For InTe (I4/mcm), the share of In replaced by Ga is sought at which the density amounts to 6.80 g/cm³, with a tolerance of 0.02 g/cm³. Calculations with LDA in SIESTA serve to find it. The settings open to calculation are restricted to 0, 25, 50, 75 and 100 %.

The search is begun at 50 %, where 6.57 g/cm³ is obtained. The value obtained is too low. To establish which way to go, a further run is carried out at 75 %, which yields 6.47 g/cm³. Since the last step led away from the target, the direction is reversed and the run is made at 25 %. The result is 6.69 g/cm³. A linear estimate from the last two runs places the target at about 0 %. The run is therefore made at 0 %, the nearest available setting, and yields 6.79 g/cm³. The tolerance is thereby met, and no further runs are needed.